**FeCoF4 (Cmmm): search over strain along [010] under uniaxial stress for a target mean nearest-neighbour distance**

Aim of this series: the strain along [010] under uniaxial stress giving FeCoF4 (Cmmm) a mean nearest-neighbour distance of 2.037 Å within 0.001 Å, found from runs with SevenNet-0 in SevenNet 0.13.0. Only the settings -2.4, -1.6, -0.8 and 0 % were available for runs.

A first calculation at 0 % gave 2.047 Å. The value so far was too high. Since stretching a crystal usually moves its atoms apart, the next run used -0.8 %, on the side this pointed to, and gave 2.037 Å. That met the target within the tolerance. The search was closed after two runs.